**A search by longitudinal speed of sound among crystals of space group Pa-3**

Among 14 crystals of space group Pa-3, we look for one that reaches a longitudinal speed of sound of 4.09 km/s, within 0.10 km/s, calculating each candidate with PBE in VASP.

Earlier calculations provide the following values of the volume per atom for the candidates.

| candidate | volume per atom (Å³) |
|---|---|
| AlAs | 21.6 |
| PtSb2 | 23.4 |
| FeS2 | 13.2 |
| CaTe2 | 36.6 |
| RuTe2 | 22.5 |
| SnO2 | 11.5 |
| SrTe2 | 41.8 |
| PtAs2 | 18.5 |
| OsS2 | 15.2 |
| MgTe2 | 29.9 |
| PdAs2 | 18.7 |
| InAs | 27.0 |
| PtP2 | 15.8 |
| CdS2 | 21.9 |

To choose among the candidates, the search uses what earlier results show for crystals of space group Pa-3, namely that a larger volume per atom mostly comes with a lower longitudinal speed of sound.

The first candidate, AlAs, gives 5.59 km/s.

The result lies above the target. We therefore turn to MgTe2, whose volume per atom of 29.9 Å³ is larger, and obtain 3.60 km/s.

Joining the last two results by a straight line, we expect the target at a volume per atom of about 27.9 Å³. InAs, at 27.0 Å³, lies nearest and gives 3.72 km/s.

This is too low, so the next candidate has a smaller volume per atom: PtSb2, with 23.4 Å³. It gives 4.15 km/s.

This value meets the target of 4.09 km/s, so the search has found its crystal.